**WMo2 (CdI2 type): setting the mean nearest-neighbour distance by means of thickness of a film with (10-10) faces**

Calculations with MACE-MPA-0 in MACE 0.3.16 are carried out at several settings of thickness of a film with (10-10) faces in order to determine where the mean nearest-neighbour distance of WMo2 (CdI2 type) reaches 2.672 Å, within 0.007 Å. Runs can be carried out at 3.8, 7.6, 11.5 and 15.3 Å only.

An initial calculation at 3.8 Å yields 2.477 Å. At the extreme setting used first, the computed value is too low. The remaining settings lie on a single side, and 11.5 Å is taken next. It gives 2.655 Å. The last step went in the right direction but not far enough, so the next run is made further on, at 15.3 Å. It gives 2.672 Å. This is sufficiently close to 2.672 Å, and the search concludes at this point.